Target surface energy within films that contain tin

The question is which of 10 films that contain tin reaches a surface energy of 0.20 J/m², within 0.04 J/m². Candidates are calculated one after another using SevenNet-0 in SevenNet 0.13.0. Mean nearest-neighbour distance of each candidate, from earlier calculations:

```
candidate,crystal structure,film,mean nearest-neighbour distance (Å)
Ni3CuSn2(11-20),P-6m2,8.6 Å,2.525
Mg2SnO4(100),Pbam,5.2 Å,1.977
SnPb3Te3Se(110),P4/mmm,6.4 Å,2.984
Hf3SnO8(001),Immm,10.2 Å,2.029
Zn2GeSnAs4(100),I-4,14.4 Å,2.496
AuSn4(110),Ccce,5.7 Å,2.810
MgSnAs2(110),I-42d,10.8 Å,2.622
CdSnO3(001),Pnma,11.1 Å,2.122
CuSn(10-10),NiAs type,10.9 Å,2.594
Ni3Sn2Sb2(001),C2/m,10.4 Å,2.554
```

In films that contain tin, mean nearest-neighbour distance is a useful guide, since earlier results mostly pair a larger mean nearest-neighbour distance with a lower surface energy.

First candidate: CuSn(10-10), with a surface energy of 0.53 J/m².

The value lies above the target. A larger mean nearest-neighbour distance is called for, and AuSn4(110), at 2.810 Å, gives 0.19 J/m².

This is the crystal sought, and the search ends.